To find the pressure that gives HfSiC2 (P6_3mc) a lattice parameter c of 10.537 Å (within 0.009 Å), I ran Quantum ESPRESSO 7.5 with PBEsol at several settings. The calculations can only be done at 0, 2.5, 5, 7.5 and 10 GPa, so those are the values to pick from.

The first run, at 7.5 GPa, gave 10.579 Å. We are too high at this point. It is known that pressure usually shortens the lattice parameters. That points to 10 GPa, which gives 10.536 Å. This lies within the tolerance of the target. The search took two runs.